We look for a minimum direct gap of 0.47 eV, within 0.10 eV, among 9 crystals of three elements. One crystal is calculated at a time. The method is PBE+D4, and the program is VASP.

The mean atomic mass is already known for each candidate. It is listed below.

| candidate | structure | mean atomic mass (u) |
|---|---|---|
| Al2AsP | R3m | 40 |
| Ga3InSe4 | P3m1 | 80 |
| Cd2TeSe | P-4m2 | 108 |
| CsLi2Sb | Heusler | 67 |
| Mg3ZnO4 | Pm-3m | 25 |
| CdZnS2 | P3m1 | 60 |
| AlIn2As3 | Imm2 | 80 |
| ZnCdSe2 | P3m1 | 84 |
| CaCdBr4 | P2/m | 79 |

Earlier results for crystals of three elements show a trend. Those with a higher mean atomic mass mostly have a smaller minimum direct gap. This trend guides the choice of candidates. The search starts with CdZnS2. The result is 1.40 eV. This is too high. So a crystal with a higher mean atomic mass is next: Ga3InSe4, with 80 u. It gives 0.60 eV. A straight line through the last two results puts the target at a mean atomic mass of about 83 u. Of the crystals left, ZnCdSe2 comes nearest, with 84 u. It gives 0.70 eV. The result for ZnCdSe2 moved away from the target, against the rule of thumb. So the mean atomic mass is not all that counts. The search goes on. Since that is too high, we pick a crystal with a higher mean atomic mass, namely Cd2TeSe at 108 u. It gives 0.49 eV. This crystal reaches 0.47 eV within the tolerance. The search stops here.